Finding the biaxial strain in the (0001) plane that gives Zn3HgS4 (P3m1) its target maximum zone-centre phonon frequency without LO shift

We look for the biaxial strain in the (0001) plane that gives Zn3HgS4 (P3m1) a maximum zone-centre phonon frequency without LO shift of 330.15 cm⁻¹, to within 0.80 cm⁻¹, using PBEsol in the unnamed code. The only settings we can calculate are -2, -1, 0, +1 and +2 %.

Starting point 0 %. Result: 337.63 cm⁻¹.

The result lies above the target. To find out which way to go, we run at +2 % and get 330.14 cm⁻¹. That lies close enough to 330.15 cm⁻¹, and the search ends after two runs.